The search covers 12 crystals of space group Immm and seeks a formation energy of -0.46 eV/atom, within 0.04 eV/atom. The formation energy of each candidate is calculated separately with PET-OMat-S in UPET. For each candidate, the mean nearest-neighbour distance is known from earlier calculations and is given below.

```
candidate	mean nearest-neighbour distance (Å)
Ni2W3	2.6231
PdPt2	2.7919
Hf4TiC5	2.2761
TaNb2C3	2.2349
Hf2NbN3	2.2308
AlMo3	2.6650
Al2Os	2.5780
Co2PtSi6	2.3445
Sc3NiC4	1.8725
NiRu2	2.6073
Pt4Ru	2.7337
TiTaSi2	2.5867
```

Within crystals of space group Immm, earlier results link a larger mean nearest-neighbour distance to a higher formation energy in most cases. The candidates are chosen accordingly.

The first candidate is AlMo3, with a formation energy of -0.10 eV/atom.

The result lies above the target. The search therefore moves to TiTaSi2, whose mean nearest-neighbour distance is smaller at 2.5867 Å, and obtains -0.39 eV/atom.

A straight line through the last two results places the target at a mean nearest-neighbour distance of about 2.5678 Å. Of the remaining candidates, Al2Os comes closest with 2.5780 Å, and it gives -0.25 eV/atom.

The value for Al2Os departs from the expected trend and moves away from the target. This shows that the mean nearest-neighbour distance is not the sole influence. The search continues. To bring the value down, the next candidate is Co2PtSi6, with a smaller mean nearest-neighbour distance of 2.3445 Å. Its result is -0.46 eV/atom.

This crystal fulfils the condition, which concludes the search.